**Finding a target surface energy among films that contain zinc**

We search 15 films that contain zinc for one whose surface energy equals 0.716 J/m² within 0.020 J/m². Each candidate in turn gets a calculation with PET-MAD-S 1.6+D3(BJ) in UPET.

Earlier calculations provide the following values of the mean nearest-neighbour distance for the candidates.

```
candidate           crystal structure    film  mean nearest-neighbour distance (Å)
Zn3SeS2(100)                     Imm2   9.6 Å                                2.302
MgZn4SeS4(11-20)                  R3m   7.8 Å                                2.298
ZnHgTeSe(11-20)                   R3m   4.3 Å                                2.509
ZnTe(110)                 zinc blende   6.6 Å                                2.590
Zn4CdSe4S(100)                   Imm2   8.0 Å                                2.374
Na4ZnCdS4(001)                   I222   5.4 Å                                2.569
ZnSiN2(11-20)                    P3m1   4.6 Å                                1.743
Zn5Te3Se2(11-20)                  R3m   6.3 Å                                2.494
ZnS(11-20)                     P6_3mc   5.7 Å                                2.265
ZnCdSb3I(010)                      Cc  15.0 Å                                2.732
MgZn3Hg2O6(100)                    C2  10.1 Å                                1.950
ZnSnAsP(010)                       Cc   8.1 Å                                2.409
Zn5TeSeS3(100)                   Imm2   4.0 Å                                2.294
Zn4TeSeS2(010)                     Cm   6.1 Å                                2.335
Zn2Cd3Te3S2(11-20)                R3m   8.5 Å                                2.524
```

The choice follows a trend from earlier results for films that contain zinc: those with a larger mean nearest-neighbour distance mostly have a lower surface energy. For ZnHgTeSe(11-20), the first candidate, the calculated surface energy is 0.265 J/m². This is too low, so the next candidate has a smaller mean nearest-neighbour distance: ZnS(11-20), with 2.265 Å. It gives 0.715 J/m². The crystal thus fulfils the condition, and the search ends after two runs.